Finding the strain along [001] under uniaxial stress that gives Ca (fcc) a chosen mean nearest-neighbour distance

This section determines the strain along [001] under uniaxial stress that brings the mean nearest-neighbour distance of Ca (fcc) to 3.898 Å within 0.002 Å. The calculations use PBE in the unnamed plane-wave code. Our calculations admit no settings other than -3, -2, -1 and 0 %.

At -2 %, the starting point, the calculation yields 3.887 Å.

The value so far is too low. Since stretching a crystal usually moves its atoms apart, the next run moves to 0 %, which gives 3.908 Å.

From a linear estimate through the last two points, the target lies at about -1.0 %. At -1 %, the closest available setting, the calculation gives 3.897 Å.

The value falls within the tolerance, which concludes the search.

The table below collects the runs just described and keeps the order in which they were carried out.

```
strain (%)  mean nearest-neighbour distance (Å)
-2                                        3.887
0                                         3.908
-1                                        3.897
```